Matching a required electron affinity within a set of films with (001) faces

Among 12 films with (001) faces, a crystal with an electron affinity of 2.63 eV, within 0.10 eV, was sought. Candidates were calculated one after another using PBEsol in GPAW.

Earlier calculations had already given band gap for every candidate. These values are listed below.

```
candidate	crystal structure	film	band gap (eV)
MgZnS2(001)	–	10 Å, Zn at the surface	0.377
SrF2(001)	Pnma	11.1 Å	6.224
CaMoO4(001)	I4_1/a	8.5 Å	3.367
CaTiO3(001)	Pnma	5.3 Å	3.100
NaSb(001)	P2_1/c	16.4 Å	0.685
MgZn2O3(001)	Immm	13.5 Å	0.893
PbF2(001)	Pnma	7.6 Å	4.338
BaSnPbO4(001)	–	13 Å, Pb at the surface	2.324
Na4SnS4(001)	P-42_1c	10.4 Å	2.105
LaBiO4(001)	C2/c	6.2 Å	0.852
GaAs(001)	Pa-3	10.4 Å	0.528
MgHfTiO5(001)	C2/m	10.1 Å	1.863
```

In earlier results for films with (001) faces, a smaller electron affinity was mostly found where the band gap was larger. This trend guided the search. Starting with LaBiO4(001), the result was 4.67 eV. The result was above the target, so the next candidate had a larger band gap. This was CaMoO4(001) (3.367 eV), which gave 4.06 eV. Since the last result exceeded the target, SrF2(001) was tried next, as its band gap of 6.224 eV was larger. It gave 1.04 eV. A straight line through the last two results gave about 4.720 eV for the band gap at the target. The candidate left closest to this was PbF2(001), at 4.338 eV, and it gave 2.10 eV. The search ended without a match. Based on the results so far and the rule that guided the search, the wanted crystal was expected to have a band gap between 3.367 eV and 4.338 eV, but none of the untried candidates fell in that range. The closest result was that of PbF2(001), at 2.10 eV.